### Finding the strain along [010] under uniaxial stress that gives ZnSn5O6 (Pmm2) a target band gap

We look for the strain along [010] under uniaxial stress that brings the band gap of ZnSn5O6 (Pmm2) to 0.301 eV, with a tolerance of 0.010 eV. Each run uses r2SCAN+D3(BJ) in GPAW. For this task, you pick your runs from -2, -1, 0, +1 and +2 % and from nothing else.

Run one uses 0 % and returns 0.251 eV. The result falls short of the target. A second run at −1 % shows the direction and gives 0.203 eV. A linear estimate from the last two runs points to about +1.0 %. You take the closest setting, +1 %, and get 0.308 eV. With this result the search is complete.